**Target mean nearest-neighbour distance of Na2Bi2SO3 (Imm2) reached through the pressure**

The pressure at which the mean nearest-neighbour distance of Na2Bi2SO3 (Imm2) reaches 2.352 Å, within 0.001 Å, is sought by calculations with PBE in VASP 6.6.1. Calculations are available for 0, 1, 2 and 4 GPa only.

At 0 GPa, the first run yields 2.361 Å. The result is too high, and pressure usually brings the atoms closer together. The next setting is therefore 2 GPa, for which 2.357 Å is obtained. A linear estimate from the last two runs places the target at about 4.5 GPa, so the nearest available setting, 4 GPa, is used. It gives 2.352 Å. With this, the tolerance is satisfied. In total, three runs were made.